We next determine the biaxial strain in the (111) plane that gives AlN (rock salt) a minimum direct gap of 6.760 eV, within 0.060 eV, through a series of G0W0@PBE calculations in ABINIT. All structures were taken from an earlier relaxation with PBEsol. Runs are available at -2, -1, 0, +1 and +2 % and at no other settings.

A first run at 0 % returns 7.176 eV. The result is above the target, but from one run the direction to take is unclear. A run at -1 % gives 7.409 eV. The linear estimate based on the last two runs is about +1.8 %. Running at +2 %, the nearest setting on offer, gives 6.356 eV. A straight line through the last two runs reaches the target at about +0.8 %. The nearest available setting is +1 %, which gives 6.764 eV. This is close enough to 6.760 eV to satisfy the tolerance, and the search stops at this point.